### Screening crystals that contain scandium for a target mean nearest-neighbour distance

Among 10 crystals that contain scandium, one with a mean nearest-neighbour distance of 2.8115 Å, within 0.0200 Å, is sought. Calculations use CHGNet 0.3.0 in the chgnet package, one candidate per run. The table gives the known mean atomic mass of every candidate.

```
candidate     structure  mean atomic mass (u)
YScGa2O6          P-3m1                  36.9
La2LuScO6            Pm                  59.4
YScAl2O6          P-3m1                  28.4
Sc2AlGaN4            Cm                  30.3
ScAuSn     half-Heusler                 120.2
ScInN2           P4/mmm                  46.9
YSc2Al2N5           R3m                  30.3
Sc4AlInN6          C2/m                  33.8
ScS           rock salt                  38.5
Ca2ScVO6           I4/m                  27.2
```

In earlier results for crystals that contain scandium, the mean atomic mass and the mean nearest-neighbour distance mostly rise together. A candidate with a higher mean atomic mass is therefore expected to have a larger mean nearest-neighbour distance. ScS is calculated first and gives 2.6134 Å. The value is too low. ScInN2, whose mean atomic mass is higher at 46.9 u, gives 2.2861 Å. ScInN2 does not follow the rule of thumb. Its result moved away from the target, so mean atomic mass alone does not decide. ScAuSn follows, chosen for its higher mean atomic mass of 120.2 u. Result: 2.8245 Å. The target is met within the tolerance, and this crystal ends the search.